For LaH2F (P6/mmm), the strain along [11-20] under uniaxial stress is sought at which the transverse strain equals -0.31 % to within 0.03 %. The calculations use PBEsol in VASP. The available settings are limited to -2, -1, +1 and +2 %, and no runs can be made at other values.

The search begins at -2 %, with a result of 0.34 %.

The value obtained is too high. Physically, a crystal that is stretched in one direction usually shrinks across it. The search accordingly proceeds to +1 %, with a result of -0.15 %.

A linear estimate through the two latest runs gives about +2.0 %. The run at the nearest setting, +2 %, yields -0.30 %.

This agrees with the target of -0.31 % within the tolerance. The search stops.